Finding the strain along [001] under uniaxial stress that gives AlGaInSb3 (Cm) a chosen density

The strain along [001] under uniaxial stress is varied for AlGaInSb3 (Cm). The aim is a density of 5.13 g/cm³, with a tolerance of 0.01 g/cm³. The unnamed code computes each run with HSE06. We can run the calculation at -3, -1.5, 0, +1.5 and +3 %, and at no other setting.

We start at 0 %. The result is 5.15 g/cm³. The value so far is too high. We know that stretching a crystal usually lowers its density. The next setting is therefore +1.5 %. It gives 5.12 g/cm³.

The target of 5.13 g/cm³ is met within the tolerance. The search stops here. For exactly 5.13 g/cm³, interpolation gives a setting of about +1.00 %.